Locating, among crystals of space group I422, a crystal of given mean nearest-neighbour distance

Which of 11 crystals of space group I422 reaches a mean nearest-neighbour distance of 2.59 Å, within 0.02 Å? To answer this, I computed the mean nearest-neighbour distance of one candidate at a time with PBEsol in SIESTA.

The candidates and their known mean atomic masses are shown in the table below.

| candidate | mean atomic mass (u) |
|---|---|
| AgAuPb4 | 188.9 |
| NiAuPb4 | 180.7 |
| HgPtPb4 | 204.1 |
| SrCaPd8Sn4 | 103.8 |
| KNaGa2Te4 | 89.0 |
| Zr4CoAg | 88.6 |
| MnFeSn4 | 97.6 |
| SrCaNi8Sn4 | 76.6 |
| SrCaCo8Sn4 | 76.7 |
| Zr4CoCu | 81.2 |
| Zr4CoAu | 103.5 |

Within crystals of space group I422, earlier calculations show that the mean nearest-neighbour distance mostly rises together with the mean atomic mass, such that a higher mean atomic mass means a larger mean nearest-neighbour distance. The search followed this trend.

My first calculation was for Zr4CoAg, giving 2.75 Å.

Since the result is above the target, the next candidate was SrCaNi8Sn4, with a lower mean atomic mass of 76.6 u. This gave 2.58 Å.

The crystal thus meets the criterion, and the search was complete after two runs.